To find a crystal among 14 crystals of space group P6/mmm with a maximum zone-centre phonon frequency without LO shift of 140.7 cm⁻¹ (within 30.0 cm⁻¹), I calculated candidates one at a time using PET-OMat-S in UPET.

Each candidate's mean atomic mass is already available and listed here.

```
candidate  mean atomic mass (u)
TmCo3Ag2                     94
LaTiGa4                      78
WSO6                         39
CeCo3Ag2                     89
Hf4Sn3                      153
Ta                          181
Nb                           93
YB2                          37
VB2                          24
TaB2                         68
CaLi9Co2                     18
NbB2                         38
MgGa6Co6                     61
WSi2                         80
```

Among crystals of space group P6/mmm, a higher mean atomic mass mostly goes with a lower maximum zone-centre phonon frequency without LO shift, at least in earlier results. That is a useful guide here. First up is YB2, which gives 608.8 cm⁻¹. Since the result is above the target, I picked TmCo3Ag2, with a higher mean atomic mass of 94 u, and got 260.7 cm⁻¹. That is too high, so a crystal with a higher mean atomic mass comes next: Hf4Sn3, whose mean atomic mass is 153 u. It gives 238.4 cm⁻¹. To bring the value down, Ta is next, as its mean atomic mass is higher (181 u). The result is 144.8 cm⁻¹. Close enough: this is the crystal that was wanted.